## The density across crystals of space group P-4m2 and the search for a desired value

Which of 17 crystals of space group P-4m2 attains a density of 3.198 g/cm³, within a tolerance of 0.200 g/cm³? Candidates are calculated in turn, at the PET-OMAD-S level in UPET 0.3.1. For each candidate, the mean atomic mass is available beforehand, as shown below.

```
candidate      mean atomic mass (u)
SnPb2C                        136.3
Li2CuAgS2                      41.6
Si6GeSn4C                      60.7
ScInHgC2                       76.9
GaBSb2                         81.0
Ca6As2Br3Cl3                   52.6
CsKNa2Se2                      62.7
LuAlCdC2                       67.7
Al3InAs2N2                     46.7
Al3InP4                        40.0
AlTlSb2                       118.7
In2SbN                         91.4
Zr2CuSb3                      101.9
Ga3InSb2P6                     62.8
Hf4SiGeSn2O16                  54.5
TaNbC2                         74.5
Zn6Te5Se                       92.4
```

For crystals of space group P-4m2, previous results indicate that the density tends to be higher when the mean atomic mass is higher. This tendency informs which candidate is tried.

1. The calculation for SnPb2C, the first candidate, yields 8.655 g/cm³.
2. As the result exceeds the target, the next candidate should have a lower mean atomic mass. Si6GeSn4C, with 60.7 u, yields 4.494 g/cm³.
3. Being too high, the result points towards a lower mean atomic mass. The choice falls on Li2CuAgS2 (41.6 u), which gives 4.451 g/cm³.
4. This is too high, so a crystal with a lower mean atomic mass is taken next: Al3InP4, whose mean atomic mass is 40.0 u. It gives 3.073 g/cm³.

This is the crystal that was sought, and the search ends after four runs.